Among 15 crystals that contain vanadium, one with a formation energy of -0.402 eV/atom within 0.030 eV/atom is sought. Candidates are calculated one after another using r2SCAN in the unnamed plane-wave code.

Earlier calculations give the mean nearest-neighbour distance of each candidate, as listed in the following table.

```
candidate,structure,mean nearest-neighbour distance (Å)
V7Ru,Im-3m,2.58
Nb4V2C3,P-3m1,2.13
TaVO5,P2_1/m,1.78
NbV3,P4/mmm,2.66
V3Al2WC2,P3m1,2.20
VMo3N4,P-6m2,2.13
Ti7VC4,R3m,2.06
V6SnPb,Pm-3,2.52
V5In,Cmmm,2.51
ZrV2C,Cmcm,2.28
VAl3,I4/mmm,2.65
TaVNi4,Pmmn,2.48
HfNb2VC4,R3m,2.20
TaVSi2As2,P4mm,2.56
TaV2MoC4,C2/m,2.09
```

Earlier calculations on crystals that contain vanadium indicate that mean nearest-neighbour distance and formation energy mostly rise together: a larger mean nearest-neighbour distance usually accompanies a higher formation energy. The candidates are chosen accordingly.

1. V5In is taken first and gives 0.019 eV/atom.
2. A result above the target calls for a crystal with a smaller mean nearest-neighbour distance. The next candidate, ZrV2C (2.28 Å), gives -0.391 eV/atom.

The result matches the target of -0.402 eV/atom within the tolerance, so this is the crystal that was looked for.